Which of 11 crystals that contain chromium has a bulk modulus of 217 GPa, within 6 GPa? The candidates are calculated one by one with PET-OMat-S in UPET.

The volume per atom of each candidate is known from earlier calculations and is listed below.

```
candidate    structure  volume per atom (Å³)
Cr4W3MoN8        P-3m1                  9.33
Mn3CrGe4            R3                 13.88
MnCrAlSb          P2_1                 15.71
HfTiCr2N4         P2/m                  9.71
VMn4Cr2W          R-3m                 11.93
Hf2TiCrN4         P2/m                 10.51
CrRuO3             R3c                 10.62
Ta2Nb2CrWN6        P-6                 11.11
CrMoS6           Fm-3m                 24.10
Cr6GeSn          P-6m2                 13.27
Nb2CrCo3      P6_3/mmc                 12.95
```

In earlier results for crystals that contain chromium, the volume per atom and the bulk modulus mostly move in opposite directions: a larger volume per atom goes with a lower bulk modulus. This is used to select candidates. The first candidate is Nb2CrCo3, whose bulk modulus comes out as 201 GPa. This is too low, so a crystal with a smaller volume per atom is taken next: VMn4Cr2W, whose volume per atom is 11.93 Å³. It gives 219 GPa. This crystal is therefore the one sought, and the search ends.